Matching the volume per atom of FeCoNiPt (Pmmm) to a goal through the biaxial strain in the (010) plane

At what biaxial strain in the (010) plane does the volume per atom of FeCoNiPt (Pmmm) come to 11.565 Å³, within 0.010 Å³? Calculations with EAM in LAMMPS 22 Jul 2025 answer this. The available settings are limited to -2.4, -1.2, 0, +1.2 and +2.4 %.

The first calculation is done at 0 %. It comes out at 11.729 Å³. Our current value is too high, and stretching a crystal usually gives it more volume. The search therefore moves to −1.2 %, which gives 11.657 Å³.

A linear estimate from the last two runs points to about −2.7 %. The nearest setting we can use is −2.4 %, and it gives 11.569 Å³. The result falls within the tolerance, so the search is finished after three runs.